This search asks at which thickness of a film with (110) faces the minimum direct gap of ZnO (zinc blende) reaches 2.80 eV, within 0.02 eV. HSE06@PBE calculations in GPAW 26.7.0 answer it. Before these calculations, we relax all crystal structures with PBEsol. The data set contains runs at 4.8, 6.5, 8.1 and 9.7 Å only.

At 4.8 Å, the first calculation yields 3.18 eV. A value that is too high at the outermost setting leaves only one direction open. The search therefore tries 8.1 Å next and obtains 2.90 eV. We keep the direction and extend the step to 9.7 Å, which returns 2.80 eV. The search stops at 9.7 Å, where the value of 2.80 eV meets the target of 2.80 eV.